# Among crystals of space group Fm-3m: finding a crystal with a given Young's modulus

The task was to find a crystal with a Young's modulus of 47.6 GPa, within 2.0 GPa, among 11 crystals of space group Fm-3m. Calculations used PET-OMAD-S in UPET 0.3.1, one crystal after another. We started from earlier results. The table gives the volume per atom for each candidate.

| candidate | volume per atom (Å³) |
|---|---|
| Cs2InAgBr6 | 32.522 |
| Rb2InAgBr6 | 31.995 |
| Nb3V | 16.448 |
| K2InAgBr6 | 31.683 |
| NbAg3 | 16.804 |
| Ba3Sr | 56.226 |
| Ta3V | 16.572 |
| Li3Bi | 18.384 |
| Rb2SeBr6 | 31.885 |
| Ba2RuH6 | 13.963 |
| Sr2FeH6 | 10.967 |

We relied on a trend seen in crystals of space group Fm-3m. Where the volume per atom was larger, the Young's modulus was mostly lower. The next candidate was picked on that basis.

The first candidate was Ba2RuH6. Its Young's modulus came out as 51.8 GPa.

Too high. The next candidate needed a larger volume per atom. Nb3V had 16.448 Å³ and gave 51.0 GPa.

Above the target. A crystal with a larger volume per atom was needed. We took Li3Bi (18.384 Å³), which gave 46.7 GPa.

This was the one. It met the target of 47.6 GPa, and the search ended after three runs.